The task is to find the biaxial strain in the (0001) plane at which LaFe3Si2 (P6/mmm) has a volume per atom of 14.791 Å³, within 0.040 Å³. The runs use PBE in VASP 6.6.1. The calculations can be done at -2.4, -1.2, 0, +1.2 and +2.4 % and at no other setting.

At 0 %, the first run gives 15.033 Å³. Because stretching a crystal usually gives it more volume and the current value is too high, the next setting to try is -1.2 %. This yields 14.815 Å³. The tolerance is met. The search stops here.